### Target volume per atom among crystals with the half-Heusler structure that contain antimony

This page records a search among 13 crystals with the half-Heusler structure that contain antimony for a volume per atom of 20.5 Å³, within 0.3 Å³. Each candidate is calculated in turn with r2SCAN in the unnamed code.

The candidates are listed with their known mean atomic mass.

| candidate | mean atomic mass (u) |
|---|---|
| ZrCoSb | 91 |
| NbFeSb | 90 |
| InNiSb | 98 |
| MnCuSb | 80 |
| YPtSb | 135 |
| MnPdSb | 94 |
| GdPtSb | 158 |
| NbRuSb | 105 |
| ScNiSb | 75 |
| ErNiSb | 116 |
| HfRhSb | 134 |
| MgNiSb | 68 |
| FeNiSb | 79 |

The candidates were chosen with the help of a trend seen in earlier results for crystals with the half-Heusler structure that contain antimony: where the mean atomic mass is higher, the volume per atom is mostly larger as well.

The first candidate is NbRuSb, for which 19.5 Å³ is obtained. Since the value is too low, a higher mean atomic mass is looked for. ErNiSb (116 u) is chosen and gives 20.6 Å³. With this, the sought crystal is found, and no further candidates were calculated.